MgS (rock salt): in-plane stress as a function of biaxial strain in the (001) plane

The question is at which biaxial strain in the (001) plane the in-plane stress of MgS (rock salt) reaches 2.29 GPa, within 0.50 GPa. Calculations with PBE in CP2K answer it. Runs are available only at the following settings: -3, -1.5, +1.5 and +3 %.

The search starts at -1.5 %. The value there is -2.72 GPa. The result up to now is too low. The relevant fact is that more stretching needs more tensile stress. This points toward +1.5 %. At +1.5 % the value is 2.24 GPa. The target is met at +1.5 %. The value there is 2.24 GPa. The search used two runs.